The task is to pick out, from 10 crystals that contain nitrogen, a crystal whose density is 9.047 g/cm³ within 0.200 g/cm³. Each candidate is calculated in turn with rev-vdW-DF2, using CP2K. Here are the candidates with their mean atomic masses, which are known in advance:

```
candidate	mean atomic mass (u)
GaAlN2 (P-4m2)	31
AlIn4N5 (R3m)	56
In2B2PN3 (Cm)	41
Zr4CN2 (I4/mmm)	58
Ta2PN2F (Pc)	73
HfSi5N8 (I-4)	31
Hf4CN2 (I4/mmm)	108
Sn3N4 (I-43d)	59
AlAuN2 (R3m)	63
TiMoCN (P3m1)	42
```

Earlier results for crystals that contain nitrogen show that those with a higher mean atomic mass mostly have a higher density, so I used that to guide the choice.

The first candidate was AlIn4N5, with a density of 6.147 g/cm³. Since the result is below the target, I moved to a higher mean atomic mass and took Ta2PN2F (73 u), which gave 9.078 g/cm³. Since that is close enough to 9.047 g/cm³, this crystal is the one the search was meant to find, and the search ends after two runs.